The task is to find the pressure at which As (R-3m) has a density of 6.89 g/cm³. A result within 0.05 g/cm³ counts. We use PBEsol in the unnamed code. Our choice is limited to -2, -1, 0, 0.3, 0.7, 1.5, 3, 7.5 and 10 GPa. Any other setting is outside what we can compute.

Our starting point is 1.5 GPa. There the value is 6.44 g/cm³.

We are too low at the moment. Recall that pressure raises the density. This points us to 3 GPa, which gives 6.57 g/cm³.

Draw a straight line through the last two runs. It reaches the target at about 6.69 GPa. The nearest available setting is 7.5 GPa. It gives 6.90 g/cm³.

This is within the tolerance, and the search ends. In total we made three runs.